Calculations with PBE in GPAW are used to find the strain along [001] under uniaxial stress that brings the density of GeSnSb2Te5 (Cm) to 5.86 g/cm³, within 0.01 g/cm³. Calculations can be done at -1, 0, +1 and +2 % and at no other setting.

At 0 %, the first run gives 5.96 g/cm³. It is known that stretching a crystal usually lowers its density. With the current value too high, the search continues at +2 %, which yields 5.86 g/cm³. This is within the tolerance, and the search ends.